This section searches 14 point defects in crystals that contain titanium for a change in volume per atom of 3.6 % within 0.2 %. Each candidate is calculated in turn with PBE+D3(BJ) in VASP. Earlier calculations give the distance to the site's neighbours of each candidate, as the following table lists.

| candidate | crystal structure | defect | mean distance to neighbours (Å) |
|---|---|---|---|
| TiMoTe2S2 | P-6m2 | As-doped, cell of 24 atoms | 2.54 |
| TiSnSe4 | P-3m1 | 25% Bi | 3.29 |
| TiBrN | Pmmn | 12.5% S | 2.42 |
| TiNbSn2S8 | P3m1 | Bi-doped, cell of 36 atoms | 2.68 |
| TiSe2 | CdI2 type | 12.5% P | 2.43 |
| TiWTe2S2 | P-6m2 | 12.5% Cl | 2.42 |
| TiMoSe4 | P-6m2 | As-doped, cell of 24 atoms | 2.54 |
| HfTiSe3S | P3m1 | Cl-doped, cell of 24 atoms | 2.56 |
| TiPBr | Pmmn | Sc-doped, cell of 24 atoms | 2.58 |
| Ti2BrN2Cl | R3m | S-doped, cell of 24 atoms | 2.68 |
| TiSnSe2S2 | P2/m | Al-doped, cell of 24 atoms | 2.47 |
| ZrTiS4 | P-3m1 | 12.5% P | 2.49 |
| TiPd2Te4Se2 | P3m1 | P-doped, cell of 36 atoms | 2.41 |
| TiSnSeS3 | P3m1 | P-doped, cell of 24 atoms | 2.46 |

The choice follows a trend from earlier results for point defects in crystals that contain titanium: where the distance to the site's neighbours is larger, the change in volume per atom is mostly larger as well. Our first calculation, for ZrTiS4 with 12.5% P, gives a change in volume per atom of -1.7 %. We continue with TiSnSe4 with 25% Bi, whose distance to the site's neighbours is larger at 3.29 Å, because the last result is too low. This yields 3.6 %. The result matches the target within the tolerance, which identifies this crystal as the one sought.